### Finding the strain along [0001] under uniaxial stress that gives Al4SbAs2P (R3m) a target mean nearest-neighbour distance

The aim is to find the strain along [0001] under uniaxial stress at which Al4SbAs2P (R3m) has a mean nearest-neighbour distance of 2.457 Å (tolerance 0.001 Å). Calculations were run with r2SCAN in VASP. The available settings are limited to -0.5, 0, +0.5 and +1 %.

A first calculation at 0 % returns 2.453 Å. The value so far is too low. Since stretching a crystal usually moves its atoms apart, the next run used +0.5 %, which gave 2.457 Å. As this is close enough to the target of 2.457 Å, no further runs were needed.